# Searching crystals that contain niobium for a chosen minimum direct gap

We search among 16 crystals that contain niobium for one with a minimum direct gap of 1.4 eV. A difference of 0.1 eV is allowed. Each candidate is calculated in turn with PBEsol in Quantum ESPRESSO.

The formation energy of every candidate is known from earlier calculations. Here they are.

\begin{tabular}{lrr}
\hline
candidate & structure & formation energy (eV/atom) \\
\hline
NbRhSn & half-Heusler & -0.506 \\
Nb2GeO6 & P-3m1 & -2.207 \\
NbVAg2O6 & Fm-3m & -1.687 \\
TaNb2VO10 & Amm2 & -2.584 \\
NbTlPt & half-Heusler & -0.129 \\
Nb2O5 & Pbam & -2.637 \\
Ca2NbBiO6 & Pmm2 & -2.379 \\
Li16TaNbP8O & R3 & -0.819 \\
Nb2Sn2Pb4O13 & Imm2 & -1.890 \\
Ba2ScNbO6 & Fm-3m & -3.237 \\
Li2NbSbO6 & Amm2 & -1.940 \\
NbNO & I4\_1md & -1.787 \\
CsCaHfNbO6 & F-43m & -2.879 \\
NbTlPb2O6 & Amm2 & -1.559 \\
NaNbO3 & P4mm & -2.550 \\
LiScNbBiO6 & Pm & -2.467 \\
\hline
\end{tabular}

Earlier results for crystals that contain niobium show a pattern. Those with a higher formation energy mostly have a smaller minimum direct gap. We use this to choose the next candidate.

We start with Li2NbSbO6. The result is 1.6 eV. The result is too high. A crystal with a higher formation energy should help. We choose NbVAg2O6, at −1.687 eV/atom, and get 0.4 eV. A linear estimate through the two most recent results gives a formation energy of about −1.898 eV/atom. Of the candidates still available, Nb2Sn2Pb4O13 lies nearest at −1.890 eV/atom, and its result is 1.8 eV. The straight line through the last two results reaches the target at a formation energy of about −1.832 eV/atom, and NbNO (−1.787 eV/atom) is closest among those left. It gives 1.4 eV. It is within the tolerance, so the search ends with this crystal.